At what strain along [11-20] under uniaxial stress does the electronic permittivity of ZnGeO3 (R3c) reach 4.88, to within 0.01? Calculations with PBEsol in the unnamed plane-wave code answer the question. Any answer has to come from a short list, since runs are available at -2, -1, 0, +1 and +2 % and nowhere in between.

At 0 %, the starting point, the result is 4.85.

The value falls short of the target. With only one point, the direction is not yet clear, so we try +2 % next, which yields 4.92.

A linear estimate from the last two runs points to roughly +0.9 %, so the next run is at +1 %, the nearest available, giving 4.88.

That is within the tolerance, so the search stops here.